Hf5CN4 (I4/m): setting the density by share of N replaced by P

Calculations in VASP 6.6.1 with r2SCAN are used here. They should find the share of N replaced by P at which Hf5CN4 (I4/m) reaches a density of 12.537 g/cm³, within 0.200 g/cm³. Each run must use one of the listed settings. These are 0, 25, 50, 75 and 100 %.

The search begins at 0 %, with a result of 13.664 g/cm³. Because the first run sat at the end of the range and came out too high, only one side can be searched. 25 % is tried next. It yields 12.548 g/cm³. It meets the tolerance. In total the search took two runs.